### Using the biaxial strain in the (110) plane to reach a given volume per atom for Si3Ge (P-4m2)

For Si3Ge (P-4m2), which biaxial strain in the (110) plane gives a volume per atom of 22.221 Å³, to within 0.050 Å³? Calculations with PBE, run in GPAW, will tell us. The set of available settings is limited to 0, +1.2, +2.4 and +3.6 %.

At 0 %, the first calculation gives 21.276 Å³. At this stage the value is too low. We know that stretching a crystal usually gives it more volume, so we move to +2.4 % and obtain 21.915 Å³. A linear estimate from the last two runs puts the target at about +3.5 %. The nearest setting we can use is +3.6 %, giving 22.216 Å³. This is within the tolerance, so the search stops here.